Question: which of 8 crystals of space group P3m1 that contain iodine has a minimum optical phonon frequency of 27.79 cm⁻¹, within 2.00 cm⁻¹? The minimum optical phonon frequency is calculated with LDA in CP2K, one candidate at a time.

The mean atomic mass of each candidate is already known:

\begin{tabular}{lr}
\hline
candidate & mean atomic mass (u) \\
\hline
AgSbI4 & 123 \\
CdPbI4 & 138 \\
Cd2PI & 96 \\
Zn2SbI & 95 \\
PTeI & 95 \\
AsTeI & 110 \\
Zn2AsI & 83 \\
Cd2AsI & 107 \\
\hline
\end{tabular}

Earlier results for crystals of space group P3m1 that contain iodine show a trend. Those with a higher mean atomic mass mostly have a lower minimum optical phonon frequency. This guides the choice. First candidate: Zn2AsI, giving 34.57 cm⁻¹. The result is above the target. So the next pick is Zn2SbI, with a higher mean atomic mass of 95 u. It gives 32.77 cm⁻¹. A straight line through the last two results puts the target at a mean atomic mass of about 128 u. Of the candidates left, AgSbI4 comes nearest, at 123 u. It gives 21.48 cm⁻¹. The last two results define a straight line. It meets the target near a mean atomic mass of 107 u. Closest left: Cd2AsI, at 107 u, giving 27.14 cm⁻¹. That is close enough to 27.79 cm⁻¹. This crystal is the answer.